**The minimum direct gap of crystals of three elements: selecting a candidate with a desired value**

To find a crystal with a minimum direct gap of 3.95 eV, within 0.10 eV, among 11 crystals of three elements, the candidates are calculated successively with LDA in CP2K 2026.2. The crystal structures had been relaxed beforehand with PBEsol. The table below gives the mean atomic mass of every candidate, which is known in advance.

```
candidate  structure  mean atomic mass (u)
AlB2N3          P3m1                  15.1
MgGeO3           R-3                  29.0
ZrGeO4        I4_1/a                  38.0
MgCd3O4         Amm2                  53.2
Al7GaP8          R3m                  31.6
Al6As5P           Cm                  47.3
CaZn2As2       P-3m1                  64.1
Al5InSb6          Pm                  81.7
MgSnAs2        I-42d                  73.2
Pb5Se2S3        R-3m                 129.0
CoAgO2          R-3m                  49.7
```

The choice is guided by a trend in earlier results for crystals of three elements: those with a higher mean atomic mass mostly show a smaller minimum direct gap.

The first candidate is Al6As5P, for which the minimum direct gap comes out as 1.76 eV.

This result is too low, so a crystal with a lower mean atomic mass is taken next: AlB2N3, with a mean atomic mass of 15.1 u. It gives 4.19 eV.

On a linear estimate, the target should be met at a mean atomic mass near 18.3 u. MgGeO3, with a mean atomic mass of 29.0 u, is the nearest of the remaining crystals and gives 3.92 eV.

Accordingly, this is the crystal that was looked for, and no further candidates need be examined.